Which pressure brings the lattice parameter a of YTaO4 (P-4m2) to 3.566 Å? We accept results within 0.004 Å. Each run is done with ABINIT 10.8.3 at the PBE level. Only the settings 0, 4, 8, 12 and 16 GPa are available for runs.

Starting point: 0 GPa. This gives 3.585 Å. The search stands at a value that is too high. It is known that pressure usually shortens the lattice parameters. Following that, the next setting is 8 GPa. It gives 3.547 Å. A straight line through the last two runs reaches the target at about 4.0 GPa. The nearest available setting is 4 GPa, which gives 3.565 Å. This meets the target. At 4 GPa, the value is 3.565 Å, after three runs in total.